# Finding the share of S replaced by Te that gives BaS (rock salt) a target lattice parameter a

We ask at which share of S replaced by Te the lattice parameter a of BaS (rock salt) reaches 6.34 Å, within 0.03 Å, and answer with PBEsol calculations in VASP. Runs are available at 0, 25, 50, 75 and 100 % and at no other setting.

At 100 %, the first calculation yields 6.94 Å. With the first run at an end setting already too high, the search continues in the one direction left open. It tries 50 % and obtains 6.67 Å. Still short of the target, we push on in the same direction to 25 %, which gives 6.51 Å. The value moves toward the target without reaching it, so the next run goes further, to 0 %, and yields 6.33 Å. With this the search reaches 6.34 Å within the tolerance and stops.